**How the biaxial strain in the (001) plane is chosen to give V5SiB2 (I4/mcm) a wanted mean nearest-neighbour distance**

At which biaxial strain in the (001) plane does the mean nearest-neighbour distance of V5SiB2 (I4/mcm) come to 2.1909 Å, within 0.0030 Å? This is found out here by a series of calculations with AM05, carried out in SIESTA. The choice of settings is limited, since a run can be set up only at -2, -1, 0, +1 and +2 %.

A value of 2.1756 Å is found in the first run, which is made at 0 %. So far the result is too low. It is known that stretching a crystal usually moves its atoms apart. Accordingly, +2 % is tried next, and 2.2024 Å is obtained. A linear estimate from the last two runs puts the target at about +1.1 %. Since the nearest setting that can be used is +1 %, the next run is made there. It gives 2.1891 Å. The target is therefore met within the tolerance, and the search ends here after three runs.